This section searches 17 crystals that contain phosphorus for a minimum direct gap of 0.22 eV, with a tolerance of 0.05 eV. Each candidate is calculated in turn with RPBE using GPAW. The geometries had been optimized with PBE prior to the calculations reported here. The mean atomic mass of each candidate is already known and is listed below.

| candidate | mean atomic mass (u) |
|---|---|
| Zr2Co2SbP (R3m) | 75.51 |
| AlGaInP3 (Cm) | 50.74 |
| Ga5AsP4 (Imm2) | 54.74 |
| Al3GaSbAs2P (Amm2) | 56.66 |
| Ga2AsP (Pmc2_1) | 61.34 |
| GaInP2 (P3m1) | 61.62 |
| AlInAsP (Pmm2) | 61.92 |
| Na2AuP (Cmcm) | 68.48 |
| GaInP2 (R3m) | 61.62 |
| GaInAsP (R3m) | 72.61 |
| Li2TaPO6 (R3) | 32.18 |
| Ga3As2P (P3m1) | 65.00 |
| Al3AsP2 (Pmn2_1) | 36.30 |
| Ga3SbAsP (Imm2) | 72.80 |
| Ga2In4AsP5 (Pm) | 69.04 |
| In5AsP4 (Imm2) | 77.29 |
| GaInP2 (P-4m2) | 61.62 |

Among crystals that contain phosphorus, a higher mean atomic mass mostly goes with a smaller value of minimum direct gap, according to earlier results. The search makes use of this.

The search starts with AlGaInP3, whose minimum direct gap comes out as 1.61 eV. To bring the value down, the next candidate is Ga3SbAsP, with a higher mean atomic mass of 72.80 u. Its result is 0.20 eV. With this result the search for a crystal matching 0.22 eV is complete.